We want the pressure at which GaBAsN (P-6m2) has a change in volume per atom of -2.665 %, to within 0.300 %. The runs below use r2SCAN+D3(BJ) in the unnamed code. Keep in mind that the calculations are available at 0.5, 1, 1.5 and 2 GPa and at no other settings.

At 1.5 GPa, the result is -6.401 %. Too low. One run is not enough to know which way to go, so the next run is at 0.5 GPa. It gives -2.521 %. This falls inside the tolerance, so no further runs are needed. In total the search took two runs.